Looking through crystals that contain copper for a wanted density of states at the Fermi level

Using PBE in CP2K, calculate the density of states at the Fermi level of 12 crystals that contain copper one by one until one comes to 1.03 states/eV per atom within 0.04 states/eV per atom. Volume per atom for each candidate, from earlier calculations:

```
candidate,structure,volume per atom (Å³)
CuPdSi4,R-3m,15.8
Ba2CuTe3,P-6,49.5
GaInCuO4,R3m,12.2
ZrNbCu2,Pmma,16.5
CoCuSi4,R-3m,13.8
FeCuSi4,R-3m,13.8
NiCuSi4,R-3m,14.4
Al2CuAg,P2/m,15.5
ZrTiCu2,Pmma,16.3
ZrTaCu2,Pmma,16.4
NiCu,I4_1/amd,11.5
CdCuSn2O6,R3,12.8
```

For crystals that contain copper, a larger volume per atom has mostly gone with a higher density of states at the Fermi level in earlier results. This guides the choice here.

The first crystal calculated is CoCuSi4, giving 0.28 states/eV per atom.

Since the last result is too low, tried ZrNbCu2 (a larger volume per atom, 16.5 Å³) and got 1.20 states/eV per atom.

A straight line through the last two results puts the target at a volume per atom of about 16.0 Å³. Nearest of those left is CuPdSi4, at 15.8 Å³, and it gives 0.29 states/eV per atom.

The value is too low, so the next pick has a larger volume per atom. ZrTaCu2, with 16.4 Å³, gives 1.08 states/eV per atom.

Result above target. Next candidate ZrTiCu2, whose volume per atom of 16.3 Å³ is smaller. It gives 1.03 states/eV per atom.

This crystal meets the target of 1.03 states/eV per atom. Search ended after five runs.